We searched 14 crystals of space group P4/mmm for one with a bulk modulus of 177.5 GPa, within 5.0 GPa, computing the bulk modulus of each candidate in turn with PET-OMat-S in UPET.

The mean nearest-neighbour distance of every candidate is available from earlier calculations and is collected here.

<table>
<tr><th>candidate</th><th>mean nearest-neighbour distance (Å)</th></tr>
<tr><td>FeCoNi2</td><td>2.4696</td></tr>
<tr><td>K3BaSe2Cl</td><td>3.2328</td></tr>
<tr><td>TiNbAl2Ru4</td><td>2.6543</td></tr>
<tr><td>InNiCu2</td><td>2.6486</td></tr>
<tr><td>TaCu2Ru</td><td>2.5949</td></tr>
<tr><td>NbAlC2</td><td>2.1995</td></tr>
<tr><td>CsYV2O6</td><td>2.1043</td></tr>
<tr><td>W2SiN</td><td>2.3520</td></tr>
<tr><td>NiAg3</td><td>2.7269</td></tr>
<tr><td>MnFe2Pd3</td><td>2.6873</td></tr>
<tr><td>NiPd</td><td>2.6267</td></tr>
<tr><td>MnNi6Pd</td><td>2.5170</td></tr>
<tr><td>Ti2Al12WMo</td><td>2.7000</td></tr>
<tr><td>InNiAu2</td><td>2.8787</td></tr>
</table>

Since crystals of space group P4/mmm with a larger mean nearest-neighbour distance have mostly shown a lower bulk modulus in earlier results, the candidates are chosen with this in mind. The first candidate is NbAlC2, whose bulk modulus comes out as 242.2 GPa. Since the result is too high, we chose MnNi6Pd, whose mean nearest-neighbour distance is larger at 2.5170 Å, and obtained 176.1 GPa. This is within the tolerance, so the crystal sought has been found after two runs.